## Which of the crystals of space group P3m1 reaches the wanted transverse speed of sound

Among 9 crystals of space group P3m1, one with a transverse speed of sound of 2.9 km/s (tolerance 0.1 km/s) is wanted. Candidates are calculated singly with r2SCAN in VASP. Earlier calculations give the following values of volume per atom for the candidates.

| candidate | volume per atom (Å³) |
|---|---|
| Si2Sn | 24.517 |
| Cd2HgSe3 | 29.203 |
| Hg4TeSe3 | 31.165 |
| GaIn2P3 | 23.880 |
| Al3As2P | 22.048 |
| Cd2HgS3 | 25.723 |
| Cd2HgTe3 | 35.359 |
| AlBN2 | 8.217 |
| AlGa2As3 | 22.814 |

For crystals of space group P3m1, earlier results link a larger volume per atom to a lower transverse speed of sound in most cases. This trend guides which candidate is tried next. Starting with Cd2HgSe3, we obtain a transverse speed of sound of 1.5 km/s. That is too low, so a crystal with a smaller volume per atom comes next: AlGa2As3, with a volume per atom of 22.814 Å³. It gives 3.2 km/s. A straight line through the two latest results suggests a volume per atom of about 23.941 Å³. The next run is for GaIn2P3, at 23.880 Å³, and gives 2.9 km/s. The search therefore ends here, with this crystal as the one sought.